## Which of the crystals of three elements has the required density

The aim is to find, among 10 crystals of three elements, one with a density of 5.203 g/cm³ to within 0.200 g/cm³. Each candidate was calculated in turn with TPSS in VASP 6.6.1. The table lists the known mean atomic mass of every candidate.

```
candidate         structure  mean atomic mass (u)
Sr2ZnN2              I4/mmm                  53.7
Pb2SeS               P4/mmm                 131.4
Cd3Te2Se               Imm2                 111.9
Hf2SiN4               P-3m1                  63.0
InAu7O4                C2/m                 129.8
Li2SnN2               P-3m1                  32.1
BaZrO3     cubic perovskite                  55.3
In5Ni4Cu               P4/m                  87.2
Al3GaFe2                 C2                  43.7
MgSiSb2              Pna2_1                  74.0
```

Earlier results for crystals of three elements suggest that the density is mostly higher where the mean atomic mass is higher, and the search uses this as a guide.

We began with Cd3Te2Se, which gives 5.490 g/cm³.

The result is above the target, so we moved to In5Ni4Cu, whose mean atomic mass is lower at 87.2 u. It gives 9.419 g/cm³.

For In5Ni4Cu the value went the wrong way despite the rule of thumb, which shows that the mean atomic mass does not decide everything. We carried on. Since the value is too high, we move to a lower mean atomic mass. The candidate is Li2SnN2 (32.1 u), which gives 5.235 g/cm³.

That identifies the crystal sought, and no further candidates are needed.